Calculations with GLLB-SC in GPAW 26.7.0 are used to locate the pressure at which the effective hole mass of K2CuBiBr6 (Fm-3m) reaches 0.420 mₑ to within 0.005 mₑ. The geometries were taken from a preceding relaxation with PBE. Runs are limited to 0, 1, 2 and 4 GPa, and no intermediate settings are available.

The first run, at 0 GPa, gives 0.472 mₑ. At the extreme setting used first, the value was too high. Settings on one side are therefore the only ones left, and 1 GPa was tried next. It gave 0.440 mₑ. The last two results define a straight line that meets the target at about 1.6 GPa. At 2 GPa, the nearest setting available, the value is 0.418 mₑ. The target value is thus reached within the tolerance, and the search ends at this point.